# A target density among crystals of two elements

A density of 3.226 g/cm³, within 0.200 g/cm³, is the target for a search among 10 crystals of two elements. Each candidate is calculated in turn with PBE in VASP. Known values of mean atomic mass for all candidates are given in the following table.

```json
[
  {"candidate": "Al4Pt (F-43m)", "mean atomic mass (u)": 60.60},
  {"candidate": "CdS (R3m)", "mean atomic mass (u)": 72.23},
  {"candidate": "ZrH (R-3m)", "mean atomic mass (u)": 46.12},
  {"candidate": "CsAs2 (F-43m)", "mean atomic mass (u)": 94.25},
  {"candidate": "Si2F3 (R-3m)", "mean atomic mass (u)": 22.63},
  {"candidate": "MgO (zinc blende)", "mean atomic mass (u)": 20.15},
  {"candidate": "YHf (Fd-3m)", "mean atomic mass (u)": 133.70},
  {"candidate": "Si5Ge (Immm)", "mean atomic mass (u)": 35.51},
  {"candidate": "Si3F2 (P-3m1)", "mean atomic mass (u)": 24.45},
  {"candidate": "Bi2Te3 (R3m)", "mean atomic mass (u)": 160.15}
]
```

A trend is known from earlier results for crystals of two elements: a higher mean atomic mass mostly goes with a higher density. It is applied here to guide the choice.

The density of Si3F2, taken first, comes out as 2.287 g/cm³.

With the result too low, ZrH is calculated next, as its mean atomic mass of 46.12 u is higher. The value obtained is 6.329 g/cm³.

By linear estimate, the target corresponds to a mean atomic mass of about 29.48 u. The next candidate is therefore Si5Ge, whose mean atomic mass is 35.51 u. It gives 3.734 g/cm³.

From the results so far and the rule guiding the search, a mean atomic mass between 24.45 u and 35.51 u is indicated for the wanted crystal. No untried candidate falls in this range, and the search is ended after three runs. The closest result was obtained for Si5Ge, with 3.734 g/cm³.